The question is at which share of O replaced by S the lattice parameter c of Li3AlGa2O6 (C2/m) reaches 6.412 Å, within 0.010 Å, and SevenNet-0 calculations in SevenNet 0.13.0 are used to find it. Keep in mind that the available settings are limited to 0, 16.7, 83.3 and 100 %.

A first calculation at 83.3 % comes out at 6.386 Å.

That is lower than wanted. To find out in which direction to move, a second run was done at 16.7 %, with the result 5.345 Å.

The last step went the wrong way, so the next run is on the other side, at 100 %, giving 6.412 Å.

That meets the target within the tolerance, so we can stop here.